The question is which of 9 crystals that contain arsenic has a formation energy of -0.060 eV/atom, within 0.009 eV/atom. The formation energy is calculated for one candidate at a time with HSE06 in the unnamed code.

Here is the mean nearest-neighbour distance for each candidate, taken from earlier calculations:

\begin{tabular}{lrr}
\hline
candidate & structure & mean nearest-neighbour distance (Å) \\
\hline
AlAs & NiAs type & 2.6214 \\
PtAs & NiAs type & 2.6054 \\
Al2SbAs & P4/mmm & 2.7471 \\
TiVAs & P4/nmm & 2.5213 \\
Al2AsP & P-3m1 & 2.5562 \\
AlIn2AsP2 & Cm & 2.4503 \\
Ga4SbAs3 & Cm & 2.4858 \\
Al6SbAsP4 & C222 & 2.4128 \\
GaIn2AsP2 & Cm & 2.4536 \\
\hline
\end{tabular}

In crystals that contain arsenic, the mean nearest-neighbour distance and formation energy have tended to move together in earlier results: a larger mean nearest-neighbour distance mostly means a higher formation energy. That guides the search.

1. The first candidate is Ga4SbAs3, with a formation energy of -0.373 eV/atom.
2. That is too low, so the next candidate should have a larger mean nearest-neighbour distance: Al2SbAs, with 2.7471 Å. It gives -0.060 eV/atom.

That is within tolerance, so this crystal is the answer to the search.